## Strain along [0001] under uniaxial stress required for a target volume per atom in InAlN2 (P3m1)

For InAlN2 (P3m1), the strain along [0001] under uniaxial stress giving a volume per atom of 13.392 Å³, within 0.010 Å³, was sought. The runs used PET-OMat-S in UPET. Runs were available for -1, 0, +1 and +2 %, and only for these.

At 0 %, the starting point, the result was 13.251 Å³. The value so far was too low. Because stretching a crystal usually gives it more volume, the next run used +1 %, which gave 13.324 Å³.

A linear estimate from the last two runs put the target at about +1.9 %. The run was made at +2 %, the closest setting available, and gave 13.399 Å³. This lay close enough to 13.392 Å³, and the search was ended after three runs.